Target: a density of 11.198 g/cm³ (tolerance 0.010 g/cm³) for NiRu2 (C2/m), to be reached by adjusting the biaxial strain in the (001) plane. Method MACE-MPA-0, code MACE. No settings other than -1.5, -1, -0.5 and 0 % can be run.

Starting at 0 % gives 11.136 g/cm³. Stretching a crystal usually lowers its density. With the value too low, −1 % is the next setting, and it yields 11.262 g/cm³.

A linear estimate from the last two runs puts the target near −0.49 %. The next run is at −0.5 %, the closest setting available, and gives 11.198 g/cm³. This is within the tolerance, and the search ends after three runs.

The following table gives all runs in the order in which they were carried out.

```
strain (%),density (g/cm³)
0,11.136
-1,11.262
-0.5,11.198
```